### Number of layers required for a target band gap in SnS2 (CdI2 type)

The task is to find the number of layers at which the band gap of SnS2 (CdI2 type) reaches 1.487 eV, within 0.010 eV. This is determined by calculations with rev-vdW-DF2 in VASP. Permitted settings for the runs: 1, 2, 3 and 5 layers.

A first calculation at 3 layers yields 1.377 eV. The value lies below the target. To fix the direction, a further run at 1 layer is made. It gives 1.485 eV. The deviation from the target is within the tolerance, which ends the search.